At which strain along [0001] under uniaxial stress does the density of Sn5Te3Se2 (R-3m) reach 6.29 g/cm³, within 0.01 g/cm³? We answer this with a series of r2SCAN calculations in VASP 6.6.1. Runs were possible at -2.4, -1.2, 0, +1.2 and +2.4 % and at no other settings, which limits the question to these points.

A first calculation at 0 % gives 6.24 g/cm³. The value so far was too low. Because stretching a crystal usually lowers its density, the next run used -1.2 %, which gave 6.26 g/cm³. Drawing a straight line through the last two results places the target near -3.0 %. The run at -2.4 %, the nearest possible setting, gives 6.29 g/cm³. That is close enough to the target of 6.29 g/cm³, and the search is complete after three runs.